# Finding the biaxial strain in the (001) plane that gives Sr2TiNbO6 (P4/mmm) a chosen mean nearest-neighbour distance

The aim is to find the biaxial strain in the (001) plane at which Sr2TiNbO6 (P4/mmm) has a mean nearest-neighbour distance of 2.129 Å, within 0.001 Å. The runs were made with PBEsol in Quantum ESPRESSO. Runs are possible at -1, -0.5, 0, +0.5 and +1 %, and not at any setting in between.

The first run, at 0 %, gives 2.138 Å. Here the value is too high, and stretching a crystal usually moves its atoms apart. This points to -0.5 % as the next setting, which yields 2.130 Å. Since this falls within the tolerance, the search is complete after two runs.